## Finding a crystal with a target transverse speed of sound among crystals that contain iron

Among 14 crystals that contain iron, find one with a transverse speed of sound of 1.759 km/s (tolerance 0.040 km/s). Calculations: SevenNet-0 in SevenNet, one candidate per run.

Earlier calculations give the volume per atom of each candidate:

```
candidate           volume per atom (Å³)
Sc2FeBiO6 (R3)                      12.7
FePt3 (Cu3Au type)                  14.6
In2FeO4 (spinel)                    13.5
MnFeCo4Ni2 (P3m1)                   10.7
AlFeBi2O6 (R3)                      12.0
Fe5Ni2Pt3 (P4/mmm)                  12.9
FeCoAuPd (Pmmm)                     14.2
Fe2PdPt (Cmmm)                      13.8
Fe3Ni2 (C2/m)                       11.3
Fe2RuBiO6 (R3)                      12.1
MnCr4FeS8 (F-43m)                   17.9
LiHfFeO4 (I-4m2)                    11.7
Fe6SiGeB (P-6)                      10.9
FePt (P4/mmm)                       14.1
```

Earlier results for crystals that contain iron show that a larger volume per atom mostly goes with a lower transverse speed of sound, which guides the choice here.

First up: FePt, giving 1.976 km/s. Too high. A larger volume per atom should help, so FeCoAuPd (14.2 Å³) comes next and yields 1.896 km/s. Above the target. A larger volume per atom is tried with FePt3 (14.6 Å³), which gives 1.757 km/s. That is the one, so no further candidates need to be checked.